Selecting from crystals of space group Pmmm by transverse speed of sound

Which of 8 crystals of space group Pmmm has a transverse speed of sound of 2.799 km/s, within 0.040 km/s? We calculate the transverse speed of sound one candidate at a time with PET-OMat-S in UPET.

Earlier calculations give the mean nearest-neighbour distance of each candidate, listed below.

\begin{tabular}{lr}
\hline
candidate & mean nearest-neighbour distance (Å) \\
\hline
MnCoPdPt & 2.6848 \\
ZrTiTa2Si4 & 2.6111 \\
Ti2HgSn & 2.9829 \\
Zr5CrN6 & 2.2369 \\
TaCoRhRu & 2.6833 \\
MnZnPd2 & 2.6881 \\
Mn2CoNi5 & 2.5028 \\
Fe2Ni5Pt & 2.5119 \\
\hline
\end{tabular}

In earlier results for crystals of space group Pmmm, candidates with a larger mean nearest-neighbour distance were mostly those with a lower transverse speed of sound. This informs which one we try next.

We start with TaCoRhRu, which gives 3.078 km/s.

The value is above the target. The next candidate should have a larger mean nearest-neighbour distance. MnZnPd2 has 2.6881 Å, and it gives 2.192 km/s.

The value is too low, and MnCoPdPt, having a smaller mean nearest-neighbour distance of 2.6848 Å, is therefore examined. It gives 2.631 km/s.

We stop the search after three runs. Our results indicate a mean nearest-neighbour distance in the range from 2.6833 Å to 2.6848 Å for the wanted crystal, aiming at 2.799 km/s. None of the candidates not yet tried falls within this window. MnCoPdPt's result, 2.631 km/s, came closest.